At which thickness of a film with (11-20) faces does the band gap of CdZnS2 (R3m) reach 1.79 eV, give or take 0.01 eV? Calculations with PBEsol in Quantum ESPRESSO can answer that. Only 5.9, 7.9, 9.9 and 11.8 Å are available as settings for the runs.

The first run, at 7.9 Å, gives 1.97 eV. That lies above the target. To see which way to go, a second run is made at 9.9 Å, and it gives 1.86 eV. That was a step the right way, but not a big enough one. At 11.8 Å, further along, the result is 1.80 eV. That is close enough, and the search ends.